Screening crystals with the spinel structure for a target volume per atom

This search looks among 14 crystals with the spinel structure for one with a volume per atom of 20.5 Å³, within 0.7 Å³. Candidates are calculated one by one with LDA in VASP.

The candidates and their known mean atomic masses are listed below.

```
candidate  mean atomic mass (u)
Y2CdSe4                    86.6
ZnIn2S4                    60.5
Al2CdSe4                   68.9
Co2CuS4                    44.2
MgRh2O4                    42.0
CaY2Se4                    76.3
ZnCr2Se4                   69.3
Sc2ZnO4                    31.3
Tm2CdS4                    82.6
MgAl2O4                    20.3
Co2NiS4                    43.5
CaCo2S4                    40.9
Sc2CdS4                    47.2
MgMn2S4                    37.5
```

For crystals with the spinel structure, earlier results link the mean atomic mass and the volume per atom. A higher mean atomic mass mostly means a larger volume per atom. The choice of candidates follows this rule. We start with Tm2CdS4, which gives 23.3 Å³. This is too high, so the next candidate has a lower mean atomic mass: CaY2Se4, with 76.3 u. It gives 29.0 Å³. For CaY2Se4, the value moved away from the target. The rule of thumb fails here, and the mean atomic mass alone does not decide the result. The search continues. Since the value is too high, we move to a lower mean atomic mass. The candidate is Sc2CdS4 (47.2 u), which gives 21.2 Å³. Sc2CdS4 meets the target with 21.2 Å³. This took three runs.